## Finding the biaxial strain in the (100) plane at which Zr2Hf3C4N (Cm) reached the mean nearest-neighbour distance we wanted

We used UPET with PET-OMat-S to work out which biaxial strain in the (100) plane gave Zr2Hf3C4N (Cm) a mean nearest-neighbour distance of 2.283 Å, allowing 0.002 Å either way. Only the settings -3, -2, -1 and 0 % are admissible for the calculations.

To begin with we ran at -1 %, and the result was 2.296 Å. At this point the value was too high. We knew that stretching a crystal usually moves its atoms apart, so we moved to -3 %, which gave 2.267 Å. A straight line through the last two runs reached the target at about -1.9 %. The nearest setting available was -2 %, and it gave 2.282 Å. That landed within the tolerance, which ended the search.